**Adjusting biaxial strain in the (0001) plane to bring WS2 (P6_3/mmc) to a target minimum direct gap**

I search for the biaxial strain in the (0001) plane that gives WS2 (P6_3/mmc) a minimum direct gap of 1.556 eV (tolerance 0.030 eV), calculating with r2SCAN in Quantum ESPRESSO 7.5. The structures were relaxed beforehand with PBE+D3(BJ), not with the method used here. My calculations are restricted to -1.5, 0, +1.5 and +3 %, so the answer has to come from those runs.

At 0 % the first run gives 1.923 eV. The value is above the target, but one point is not enough to know which way to go. At +1.5 % I get 1.728 eV. Drawing a straight line through the last two results, I expect the target near +2.8 %. I run the closest setting, +3 %, and get 1.558 eV. The result matches the target of 1.556 eV closely enough, so I end the search.